Which pressure gives Si3SnO8 (C2) a minimum direct gap of 5.921 eV, allowing 0.010 eV? The answer comes from calculations with PBE0@PBE, run in GPAW. All calculations start from structures that had been relaxed with PBEsol. Runs can only be done at 0, 3, 6 and 9 GPa. Nothing in between is available.

A first run at 3 GPa gives a value of 6.054 eV. The value is above the target. To find the direction, a second run is made at 0 GPa, giving 6.205 eV. The linear estimate from the last two runs puts the target near 5.6 GPa. We run at 6 GPa, the closest setting, and obtain 5.955 eV. Right direction, but too short a step. The run at 9 GPa, further on, yields 5.915 eV. This meets the tolerance, which ends the search after four runs.